Of 11 crystals that contain aluminium, one with a transverse speed of sound of 3.420 km/s, within 0.100 km/s, is sought. Each candidate is calculated in turn with optB86b-vdW in VASP 6.6.1. Known in advance, the mean atomic mass of every candidate:

```
candidate	structure	mean atomic mass (u)
AlCo	CsCl type	42.96
AlRh7	Fm-3m	93.42
AlN	rock salt	20.49
ScAlN2	P-4m2	24.99
Al2RhOs	Heusler	86.78
LiAl	Fd-3m	16.96
AlSb	zinc blende	74.37
Sc2AlN3	P-3m1	26.49
LiAl2Rh	Heusler	40.95
AlRu2Si	P4/mmm	64.30
AlPt7	Fm-3m	174.07
```

Trend for crystals that contain aluminium from earlier results: higher mean atomic mass, mostly lower transverse speed of sound. The candidates are chosen accordingly.

First, ScAlN2. Result: 4.188 km/s.

Too high. Next candidate, higher in mean atomic mass: AlCo (42.96 u), with 4.255 km/s.

The result for AlCo moved away from the target, against the rule of thumb. So mean atomic mass is not all that counts. The search continues. Since the last result is too high, the next candidate has a higher mean atomic mass: AlRu2Si, at 64.30 u, giving 3.834 km/s.

A straight line through the last two results puts the target at a mean atomic mass of about 85.29 u. Nearest among those left: Al2RhOs (86.78 u), which gives 3.432 km/s.

The target is 3.420 km/s, and this crystal meets it. Total: four runs.